The task is to find the strain along [1-100] under uniaxial stress that brings the density of HfS2 (CdI2 type) to 6.31 g/cm³, within 0.01 g/cm³, with PBE+D3(BJ) calculations in GPAW. Runs could be performed at -2, -1, 0, +1 and +2 % and at no other settings.

Starting at 0 %, the result is 6.23 g/cm³. Since stretching a crystal usually lowers its density and the present value is too low, −1 % is the natural next setting. It yields 6.27 g/cm³. A linear estimate from the last two runs puts the target near −2.0 %. The closest setting available is −2 %, which gives 6.31 g/cm³. With this value inside the tolerance, no further runs are needed.

All runs are collected in the table below, in chronological order.

```
strain (%)	density (g/cm³)
0	6.23
-1	6.27
-2	6.31
```